## Biaxial strain in the plane normal to [111] as a control on the shortest interatomic distance of HgS (zinc blende)

This search looks for the biaxial strain in the plane normal to [111] that brings the shortest interatomic distance of HgS (zinc blende) to 2.540 Å within 0.002 Å. All runs use LDA in the unnamed plane-wave code. Runs are possible at -2.5, -2.08, -1.67, -1.25, -0.83, -0.42, 0, +0.42, +1.25, +1.67, +2.08 and +2.5 % only, so the answer has to be one of these settings.

A first run is made at +1.25 % and gives 2.527 Å. The value so far is too low. Since stretching a crystal usually moves its atoms apart, the next setting is +2.5 %, which gives 2.541 Å. This is within the tolerance, and the search ends after two runs. By interpolating between the runs, the setting that gives exactly 2.540 Å comes to about +2.411 %.